Goal: find the pressure at which the density of SrTiO3 (P4mm) reaches 5.313 g/cm³, within 0.008 g/cm³. Calculations with PBEsol in VASP 6.6.1 answer this. The settings open to us are limited to 0, 1.5, 3 and 6 GPa.

Run one is at 0 GPa and gives 5.146 g/cm³. Current result too low, and pressure raises the density, so the search moves to 1.5 GPa. Result: 5.192 g/cm³. A linear estimate from the last two runs points to about 5.4 GPa. The closest available setting, 6 GPa, gives 5.312 g/cm³. This is within the tolerance, so the search ends.